## Finding the biaxial strain in the (001) plane at which CoSi2 (fluorite) has the desired mean nearest-neighbour distance

Calculations with PBEsol, run in VASP 6.6.1, are used to find the biaxial strain in the (001) plane that gives CoSi2 (fluorite) a mean nearest-neighbour distance of 2.2977 Å within 0.0009 Å. The available settings are limited to -0.8, 0, +0.8 and +1.6 %, and no runs can be made at other values.

The first run, at 0 %, gives 2.3005 Å.

As stretching a crystal usually moves its atoms apart, and the present result is too high, the setting -0.8 % lies on the appropriate side. Its run gives 2.2961 Å. Result: no setting found. The target (2.2977 Å) lies between the values from -0.8 % and 0 %, two neighbouring settings, and both miss the tolerance. The closest value is 2.2961 Å, from -0.8 %. A linear estimate between them gives about -0.51 %.